Task: find the pressure at which the band gap of Al2GaN3 (C222) reaches 4.391 eV, within 0.003 eV. Calculations use LAK in VASP. Prior to these calculations, all structures had been relaxed with r2SCAN. Only 0, 2.5, 5 and 7.5 GPa are available as settings for the runs.

The initial calculation is made at 0 GPa and returns 4.267 eV. With 2.5 GPa, the next run gives 4.366 eV. This follows from the first run, which used the outermost setting and returned a value that was too low, so only one side of the range was left to search.

The value moved toward the target without reaching it. A run further on, at 7.5 GPa, yields 4.389 eV. This meets the target: at 7.5 GPa the value is 4.389 eV, after three runs.

For reference, the following table gives every run made so far, in chronological order.

\begin{tabular}{lr}
\hline
pressure (GPa) & band gap (eV) \\
\hline
0 & 4.267 \\
2.5 & 4.366 \\
7.5 & 4.389 \\
\hline
\end{tabular}